The aim is to find, among 14 crystals that contain tantalum, one with an effective electron mass of 0.20 mₑ, within 0.03 mₑ. Candidates are calculated one by one with PBE in VASP 6.6.1.

The table lists the band gap for each candidate, taken from earlier calculations.

```
candidate,band gap (eV)
Ba3Ta2CdO9 (P-3m1),3.50
NaTaN2 (R-3m),1.28
Li3Ta2NbO9 (P-3m1),1.96
TaTl3Se4 (I-43m),2.26
TaPb2BiO6 (Amm2),1.84
TaSbN2O (Fmmm),0.37
La2ScTaO7 (Cmmm),2.70
TaAgS3 (R3c),0.69
TaCuO3 (Cmcm),1.54
Ta2S5 (Pbam),0.54
TaNbH2O6 (R3),2.43
ScTaO4 (I-4m2),2.71
LuTa2BiSe8 (Cm),0.52
LaTi2TaO8 (I-4m2),2.52
```

For crystals that contain tantalum, earlier results show band gap and effective electron mass mostly rising together. A larger band gap therefore points to a larger effective electron mass.

First calculated is TaNbH2O6: 0.72 mₑ.

This is too high, so the next candidate has a smaller band gap: TaCuO3, at 1.54 eV. It gives 1.15 mₑ.

For TaCuO3, the result moved away from the target. The band gap is only a rough guide, and another candidate comes next. A smaller band gap should lower the result, so TaSbN2O (0.37 eV) follows and gives 0.22 mₑ.

The search ends here. This crystal meets the target of 0.20 mₑ.